### A crystal with a set substitution energy, sought among tin-doped crystals

Which of 9 tin-doped crystals has a substitution energy of 1.50 eV, within 0.10 eV? Candidates are calculated one after another with PBEsol, run in VASP 6.6.1.

The candidates and their change in volume per atom, taken from earlier calculations:

```
candidate,crystal structure,defect,change in volume (%)
Al2Ga3As2P3,Cm,"Sn-doped, cell of 30 atoms",1.6
RbSr3AsSe2,P4/mmm,"Sn-doped, cell of 28 atoms",1.7
Al5Co2,P6_3/mmc,"Sn-doped, cell of 28 atoms",2.5
Zn3P2,Ia-3,"Sn-doped, cell of 40 atoms",1.8
Sb,R-3m,"Sn-doped, +1.5% biaxial strain in the (0001) plane, cell of 32 atoms",0.3
Zn,fcc,"Sn-doped, cell of 27 atoms",3.9
Sc2AlGaO6,R3,"Sn-doped, cell of 40 atoms",4.7
AlGaO3,R32,"Sn-doped, cell of 40 atoms",3.0
NbAl3,I4/mmm,"Sn-doped, cell of 36 atoms",1.1
```

Previous results for tin-doped crystals indicate that a larger change in volume per atom mostly comes with a higher substitution energy. Candidates were chosen with this in mind.

Sn-doped Al5Co2 is calculated first. Its substitution energy comes out as 1.76 eV.

Above target, so the next candidate has a smaller change in volume per atom: Sn-doped Zn3P2 at 1.8 %, giving 1.56 eV.

This crystal matches the target, so the search is stopped. Total: two runs.